**A crystal with the wanted formation energy among crystals of space group C2/m**

Which of these 11 crystals of space group C2/m has a formation energy of -1.85 eV/atom, within 0.07 eV/atom? The formation energy is calculated with PET-MAD-S 1.6 in UPET 0.3.1, one candidate at a time. Here is the mean nearest-neighbour distance for each candidate, taken from earlier calculations.

```
candidate	mean nearest-neighbour distance (Å)
YSc2AlN4	2.19
SiGe	2.38
LaPb2PS6	2.44
V2SeS	2.37
In3Cu2	2.70
NbMo2Si6	2.61
Ti2W3	2.72
Hf6CN5	2.25
YAl5N6	2.03
Ti2Mo3	2.69
HfTiSi4	2.51
```

In earlier results for crystals of space group C2/m, the ones with a larger mean nearest-neighbour distance have mostly had a higher formation energy too. We use this to pick the next candidate.

First up is NbMo2Si6. Its formation energy comes out at -0.45 eV/atom. That is too high, so next comes a crystal with a smaller mean nearest-neighbour distance: YSc2AlN4, at 2.19 Å. It gives -1.82 eV/atom. This crystal is the one we were after, and the search ends.